For C (diamond), the biaxial strain in the (001) plane is varied until the isotopically pure lattice thermal conductivity at 300 K comes to 3575.8 W/(m K), within 40.0 W/(m K). The calculations use PET-OMat-S in UPET 0.3.1. The available settings are -1.6, -0.8, 0, +0.8 and +1.6 %, and runs at any other setting are not possible.

A first calculation at 0 % yields 3131.4 W/(m K). This is below the target. One run does not show which way to go, so a second run is made at +1.6 %. It gives 2698.3 W/(m K). From the last two runs, a linear estimate gives roughly −1.64 %. The closest setting that can be used is −1.6 %. It yields 3548.3 W/(m K). This matches the target within tolerance. Three runs in total.

The following table gives all runs in the order in which they were carried out.

<table>
<tr><th>strain (%)</th><th>lattice thermal conductivity at 300 K, single isotopes (W/(m K))</th></tr>
<tr><td>0</td><td>3131.4</td></tr>
<tr><td>1.6</td><td>2698.3</td></tr>
<tr><td>−1.6</td><td>3548.3</td></tr>
</table>